### The Drude plasma energy of crystals with the fcc structure: looking for a match

We search 8 crystals with the fcc structure for a Drude plasma energy of 6.56 eV, allowing 0.10 eV either way. One candidate at a time, the Drude plasma energy is calculated with optB86b-vdW in VASP. Earlier calculations provide the Fermi velocity of every candidate, as listed here.

```
candidate,mean Fermi velocity (×10⁵ m/s)
Li,7.980
Cu,11.087
Hf,4.724
Zr,4.977
Ir,7.775
Ti,3.514
Ag,14.101
Pb,13.861
```

Among crystals with the fcc structure, a higher Fermi velocity usually goes with a higher Drude plasma energy, according to earlier results. This helps us decide which candidate to try next.

1. The first candidate is Zr, and its Drude plasma energy comes out at 6.79 eV.
2. Too high. The next candidate should have a lower Fermi velocity, so we pick Hf, with 4.724 ×10⁵ m/s, and get 6.52 eV.

That makes this crystal the one we wanted, and the search is done.